At what pressure does the lattice parameter c of Sr2ZnPdSi6 (Cm) come to 8.097 Å, within 0.030 Å? Calculations with PET-OMat-S in UPET 0.3.1 will settle this. The calculations are limited to a fixed set of settings, namely 0, 5, 10, 15 and 20 GPa, and no values in between are available.

At 0 GPa, the starting point, the result is 8.738 Å. The value so far is too high. Since pressure usually shortens the lattice parameters, the next setting should lie on the side this indicates, and so we take 5 GPa, which gives 8.548 Å.

From a linear estimate based on the last two runs, the target should lie near 16.9 GPa. The run at 15 GPa, as close as the settings allow, gives 8.228 Å. Treating the last two runs as lying on a straight line, the target falls at about 19.1 GPa. At 20 GPa, the nearest available setting, we find 8.095 Å. With this the target of 8.097 Å is reached within the tolerance, and the search ends after four runs.